The aim here is to find the pressure at which NaH (rock salt) has an elastic constant C12 of 17.4 GPa, to within 0.9 GPa. The runs were done with PBE in Quantum ESPRESSO. Bear in mind that we can only look at 0, 3, 6 and 12 GPa, since those are the settings for which runs can be done here.

The search begins at 12 GPa, which gives 31.0 GPa.
The first run sat at one end of the available settings and its value came out too high. That leaves only the settings on one side, so the next run uses 3 GPa, which gives 17.7 GPa.
That is close enough to the target of 17.4 GPa, and the search ends.